Looking for the strain along [1-100] under uniaxial stress that puts the mean nearest-neighbour distance of MgFeO2 (R-3m) at 2.1422 Å to within 0.0004 Å, using PET-OMat-S calculations in UPET. The available settings are limited to 0, +1, +2 and +3 %, and the answer must be sought among these.

Run 1 at 0 % gives 2.1475 Å.

Since the first run already used an extreme setting and its value was too high, the search can only move one way. +2 % is next and gives 2.1406 Å.

The results at 0 % and +2 % fall on either side of the target, so we picked +1 % in between: 2.1420 Å.

This falls within the tolerance of the target, and the search ends after three runs.

Between the runs, interpolation gives about +0.96 % for exactly 2.1422 Å.